# Crystals that contain phosphorus: picking a crystal by its mean nearest-neighbour distance

Find one of 16 crystals that contain phosphorus whose mean nearest-neighbour distance is 2.145 Å, within 0.030 Å. You compute the candidates one after another using optB88-vdW in SIESTA 5.4.2.

Here is the known mean atomic mass of each candidate.

```json
[
  {"candidate": "Zn2AlPN4", "structure": "I-4", "mean atomic mass (u)": 31},
  {"candidate": "Ga4SbP3", "structure": "P-43m", "mean atomic mass (u)": 62},
  {"candidate": "Al4As3P", "structure": "Amm2", "mean atomic mass (u)": 45},
  {"candidate": "GaBAsP", "structure": "R3m", "mean atomic mass (u)": 47},
  {"candidate": "AuPTeI", "structure": "Pmc2_1", "mean atomic mass (u)": 121},
  {"candidate": "Sn2Pb4P2O13", "structure": "Imm2", "mean atomic mass (u)": 64},
  {"candidate": "NbRuP", "structure": "half-Heusler", "mean atomic mass (u)": 75},
  {"candidate": "La2CdP2Te", "structure": "P-6m2", "mean atomic mass (u)": 97},
  {"candidate": "ZnSiP2", "structure": "I-42d", "mean atomic mass (u)": 39},
  {"candidate": "GaInP2", "structure": "R3m", "mean atomic mass (u)": 62},
  {"candidate": "ZrMoP2", "structure": "Imm2", "mean atomic mass (u)": 62},
  {"candidate": "AlGa3AsP3", "structure": "Cm", "mean atomic mass (u)": 50},
  {"candidate": "CaCdPF", "structure": "P4/nmm", "mean atomic mass (u)": 51},
  {"candidate": "AlPt5P", "structure": "P4/mmm", "mean atomic mass (u)": 148},
  {"candidate": "Au2PTe3I2", "structure": "Pm", "mean atomic mass (u)": 133},
  {"candidate": "In2AsP", "structure": "P-4m2", "mean atomic mass (u)": 84}
]
```

We pick candidates with a simple rule that holds for crystals that contain phosphorus: a higher mean atomic mass usually comes with a larger mean nearest-neighbour distance.

1. The search begins with Ga4SbP3. The calculation yields a mean nearest-neighbour distance of 2.460 Å.
2. To bring the value down, you take Zn2AlPN4, with a lower mean atomic mass (31 u), and obtain 1.803 Å.
3. From a linear estimate, the target sits at a mean atomic mass of about 47 u. GaBAsP, with 47 u, is the nearest candidate left and gives 2.128 Å.

The value is close enough to 2.145 Å, so this crystal is the answer.